The mean nearest-neighbour distance of As (Cmce) is to reach 2.484 Å, within 0.001 Å, by choice of the pressure. Runs use PBE+D3(BJ) in VASP. Runs are possible only at the following settings: 0, 0.5, 1 and 2 GPa.

First run at 0 GPa: 2.494 Å. So far the result is too high, and because pressure usually brings the atoms closer together, the search moves to 1 GPa: 2.489 Å.

The last two runs, joined by a straight line, put the target at about 2.00 GPa. The run at 2 GPa, nearest available, gives 2.484 Å. The result is within the tolerance, and the search stops.

The following table collects the runs in the sequence in which they were performed.

```
pressure (GPa)  mean nearest-neighbour distance (Å)
0                                             2.494
1                                             2.489
2                                             2.484
```